Which of 12 crystals of the CsCl type has a longitudinal speed of sound of 4.503 km/s, within 0.200 km/s? To answer this, candidates are calculated one after another with r2SCAN in VASP 6.6.1.

Earlier calculations give the following values of mean nearest-neighbour distance for the candidates.

| candidate | mean nearest-neighbour distance (Å) |
|---|---|
| MnSi | 2.40 |
| AlNi | 2.48 |
| TaNb | 2.86 |
| AlPd | 2.64 |
| NiGe | 2.54 |
| CsBr | 3.75 |
| LaCd | 3.40 |
| MnCo | 2.46 |
| CaIn | 3.33 |
| AlIr | 2.59 |
| ThAs | 3.16 |
| ZrRu | 2.82 |

The next candidate was chosen using a trend from earlier results for crystals of the CsCl type: a larger mean nearest-neighbour distance mostly goes with a lower longitudinal speed of sound.

The first calculation, for MnSi, gives 8.120 km/s.

The value lies above the target. The next candidate, LaCd, has a larger mean nearest-neighbour distance of 3.40 Å and gives 3.238 km/s.

From a straight line through the last two results, the target should lie at a mean nearest-neighbour distance of about 3.14 Å. ThAs, at 3.16 Å, is the nearest of those left and gives 3.784 km/s.

The value lies below the target. The next candidate, TaNb, has a smaller mean nearest-neighbour distance of 2.86 Å and gives 4.572 km/s.

This crystal is therefore the one the search was looking for.